## WSe2 (P6_3/mmc): finding the pressure that gives the wanted lattice parameter c

We look for the pressure at which the lattice parameter c of WSe2 (P6_3/mmc) reaches 12.79 Å, within 0.01 Å, and answer this with PBE+D3(BJ) calculations in the unnamed plane-wave code. At present the workflow accepts just the settings 0, 0.5, 1, 1.5 and 2 GPa.

We start at 1.5 GPa and get 12.58 Å. The last run leaves the value too low. It is known that pressure usually shortens the lattice parameters. Accordingly, the next run takes 1 GPa, giving 12.64 Å.

A straight line through the last two runs reaches the target at about −0.25 GPa. The nearest available setting is 0 GPa, and it gives 12.79 Å. This lies within the tolerance, and the search closes after three runs.